There are 12 crystals of space group Cm to choose from. We want one with a formation energy of −1.31 eV/atom, give or take 0.09 eV/atom. Each candidate is calculated in turn with PBEsol in VASP.

Earlier calculations supply one number per candidate: its mean nearest-neighbour distance. The table gives these numbers.

```
candidate,mean nearest-neighbour distance (Å)
FeCo4Pd,2.45
Zn4TeS3,2.36
HfIn2SiO7,1.83
Sc3AlIn3N7,2.19
Al4Ga2AsP5,2.37
ZrHf3O8,2.05
ZnCd3Se4,2.54
TaNb2N3,2.21
HfMoAs4,2.60
Sc2GaIn2N5,2.20
Al3Ga2InP2N4,2.02
AlInAsP,2.43
```

Among crystals of space group Cm, a larger mean nearest-neighbour distance mostly goes with a higher formation energy, according to earlier results. The search uses this to pick the next candidate.

The search begins with Zn4TeS3. The calculation gives −0.65 eV/atom.

The result is above the target. We turn to a crystal with a smaller mean nearest-neighbour distance: TaNb2N3, at 2.21 Å. Its result is −1.37 eV/atom.

So the search has found its crystal. It took two runs.